At which biaxial strain in the (0001) plane does the density of GaAuTeSe (R3m) come to 6.911 g/cm³, within 0.006 g/cm³? We answered this with AM05 calculations in SIESTA. Only -0.5, 0, +0.5 and +1 % are available as settings for the runs.

A first calculation at +1 % yields 6.872 g/cm³. It is known that stretching a crystal usually lowers its density. The result so far was too low, so the next setting was +0.5 %. This gave 6.913 g/cm³. The result is close enough to 6.911 g/cm³, so no further runs were needed. From interpolation between the runs, we estimate that 6.911 g/cm³ is met exactly at about +0.524 %.